**Search over biaxial strain in the (0001) plane for a target band gap of Al3InO6 (R32)**

The target was a band gap of 3.409 eV for Al3InO6 (R32), with a tolerance of 0.030 eV, and the setting to find was the biaxial strain in the (0001) plane. All runs used PBE in SIESTA 5.4.2. The crystal structures had been relaxed with PBEsol before these calculations. The calculations could only be run at -2, -1, 0, +1 and +2 %.

My first run was at 0 %. It gave 3.707 eV.

The value was above the target, but a single run gave no direction, so I tried +1 % as well. That gave 3.565 eV.

A linear estimate from the previous two points gave about +2.1 %. I ran the nearest available setting, +2 %, which gave 3.411 eV.

Since that was close enough to 3.409 eV, no further runs were needed.